Screening crystals that contain silicon for a target refractive index

Which of 10 crystals that contain silicon has a refractive index of 1.986, to within 0.040? The refractive index is calculated with r2SCAN in the unnamed code, one candidate at a time. For each candidate the band gap has been calculated before, and the values are listed in the table.

\begin{tabular}{lrr}
\hline
candidate & structure & band gap (eV) \\
\hline
SiS2 & C222\_1 & 3.049 \\
BeAl2SiAs4 & I-42m & 1.509 \\
MgSiO3 & Cmcm & 6.022 \\
AlAgSiTe4 & I-4 & 1.513 \\
Si2GeN4 & I-42d & 3.909 \\
Zr2SiGeO8 & I-4m2 & 5.237 \\
Y2Si2O7 & P2\_1/m & 5.997 \\
Si2N2O & Cmc2\_1 & 5.611 \\
Ba2SiO4 & I4/mmm & 3.412 \\
Mg2SiGeO6 & C2/m & 4.573 \\
\hline
\end{tabular}

Previous results for crystals that contain silicon suggest that a larger band gap generally accompanies a lower refractive index. The choice of candidate is guided by this.

1. The first candidate is SiS2, whose refractive index comes out at 2.197.
2. To bring the value down, we move to Si2GeN4, whose band gap of 3.909 eV is larger. Its result is 2.163.
3. Since the value is too high, we choose Zr2SiGeO8, with a larger band gap of 5.237 eV, and obtain 2.003.

This is the crystal we were looking for, so the search ends here.